Selection of a crystal with a target density of states near the Fermi level from crystals that contain cobalt

Among 13 crystals that contain cobalt, the one with a density of states near the Fermi level of 1.312 states/eV per atom, within 0.040 states/eV per atom, was sought. The density of states near the Fermi level was calculated for one candidate at a time with LDA in GPAW.

Known values of mean atomic mass for the candidates are given in the table.

```
candidate           mean atomic mass (u)
CoRh (Pmmn)                           81
NbCo2Pt (Heusler)                    101
CoCuAuSn (P3m1)                      110
YCo2 (cubic Laves)                    69
TaCo6W (P-6m2)                        90
Co4Ni2Ir (Cm)                         78
GaCo3N (Pm-3m)                        52
CoNiRuSi6 (Imm2)                      43
MnGaCo2 (Heusler)                     61
MnZn3Be3Co (P-4m2)                    42
InTlCo4 (P-6m2)                       92
NbAlCo6 (P4/mmm)                      59
CoPt (P4/mmm)                        127
```

Earlier results for crystals that contain cobalt show that those with a higher mean atomic mass mostly have a higher density of states near the Fermi level. This relation was used to guide the choice of candidates. The first candidate is GaCo3N, whose density of states near the Fermi level was calculated as 0.899 states/eV per atom. Too low a result led to the choice of a crystal with a higher mean atomic mass, namely Co4Ni2Ir (78 u), which yielded 1.301 states/eV per atom. This crystal was therefore identified as the one sought, after two runs.